At which pressure does the mean nearest-neighbour distance of RbLiMgF4 (P4/mmm) come to 2.037 Å, within 0.004 Å? Calculations with PBEsol in VASP answer this. Runs are available only at the following settings: 0, 2, 4 and 8 GPa.

Starting at 0 GPa, the calculation gives 2.114 Å. Going to 4 GPa is the natural next step, because the value is too high and pressure usually brings the atoms closer together. The run at 4 GPa gives 2.069 Å. The last two runs, joined by a straight line, give an estimate of about 6.8 GPa. The next run therefore goes to 8 GPa, the nearest available setting, giving 2.036 Å. This is close enough to 2.037 Å, so no further runs are needed.